AuRuGe2 (Pmn2_1): choosing the biaxial strain in the (100) plane to obtain a given density

To find the biaxial strain in the (100) plane that brings the density of AuRuGe2 (Pmn2_1) to 11.26 g/cm³ within 0.01 g/cm³, a series of PET-MAD-S 1.6 calculations was run in UPET. Calculations are, however, available only at -2, -1, 0, +1 and +2 %, so the answer must be drawn from these settings alone.

The first run, at 0 %, gives 11.18 g/cm³.

It is known that stretching a crystal usually lowers its density. As the result obtained so far is too low, the search moves accordingly to −2 %, where the value is 11.35 g/cm³.

A linear estimate from the last two points places the target near −0.9 %, so the next run is at −1 %, the closest setting available. It gives 11.26 g/cm³.

This agrees with the target of 11.26 g/cm³ to within the tolerance, and the search ends after three runs.

For reference, every run is gathered in the following table, arranged in the order in which it was made.

| strain (%) | density (g/cm³) |
|---|---|
| 0 | 11.18 |
| −2 | 11.35 |
| −1 | 11.26 |